Target for TaReTe2S2 (P3m1): a volume per atom of 20.43 Å³, within 0.05 Å³. I change the biaxial strain in the (0001) plane and calculate each setting with PBE+D3(BJ) in VASP 6.6.1. Runs are possible at -1.5, -0.75, 0, +0.75 and +1.5 % and at no other setting.

First setting tried: +1.5 %. Result: 21.44 Å³. Result is too high. From physics, stretching a crystal usually gives it more volume. Next I ran 0 %, and it gave 20.92 Å³. The last two runs, joined by a straight line, point to about -1.41 %. The closest I can take is -1.5 %, which gives 20.45 Å³. This is within tolerance, so the search ends after three runs.